### The effective hole mass of crystals of four elements: picking a crystal that meets a target

Here is a search problem. Which of these 10 crystals of four elements has an effective hole mass of 1.507 mₑ to within 0.060 mₑ? We answer it with CP2K at the PBE level, one candidate after another. A relaxation with r2SCAN provided the crystal structures for these calculations.

Here is the band gap of each candidate, taken from earlier calculations.

| candidate | structure | band gap (eV) |
|---|---|---|
| CaZrIn2O6 | R32 | 2.69 |
| AlGa3In2P6 | Cm | 0.60 |
| ScHf2TaO8 | I-4 | 3.80 |
| ZnCd5Se4S2 | R3 | 0.83 |
| ZrTiGe2O6 | Amm2 | 2.44 |
| YHf2TaO8 | I-4 | 3.92 |
| BaHf2SnO6 | P4/mmm | 2.82 |
| Sr2ZrPbO6 | Fm-3m | 2.69 |
| Al3Ga3Sb4As2 | Cm | 0.43 |
| SiGeSnO6 | P1 | 3.14 |

This trend holds for crystals of four elements in earlier results: a larger band gap mostly comes with a larger effective hole mass. It helps us decide which candidate to try.

We start with Al3Ga3Sb4As2, which gives 0.131 mₑ. This is too low, so a crystal with a larger band gap is chosen next: ZrTiGe2O6, with a band gap of 2.44 eV. It gives 0.786 mₑ. Being below the target, the result points to a larger band gap. For SiGeSnO6 (band gap 3.14 eV), the calculation gave 3.518 mₑ. Too high a result points to a smaller band gap, and CaZrIn2O6, at 2.69 eV, is calculated next, yielding 1.474 mₑ. That matches the target of 1.507 mₑ, so the search ends with this crystal.